## Finding the strain along [001] under uniaxial stress that gives GaAlAs2 (P-4m2) the volume per atom I want

Which strain along [001] under uniaxial stress brings the volume per atom of GaAlAs2 (P-4m2) to 23.112 Å³, within 0.010 Å³, can be answered with PBE+D3(BJ) calculations in CP2K 2026.2, and that is what was done here. Only -1, 0, +1 and +2 % are available as settings for the runs.

Starting at 0 %, the calculation yields 22.940 Å³.

At this point the result is too low. We know that stretching a crystal usually gives it more volume, so the search moves to +2 %, and that run gives 23.111 Å³.

The run at +2 % gives 23.111 Å³, which satisfies the target, and the search ends after two runs.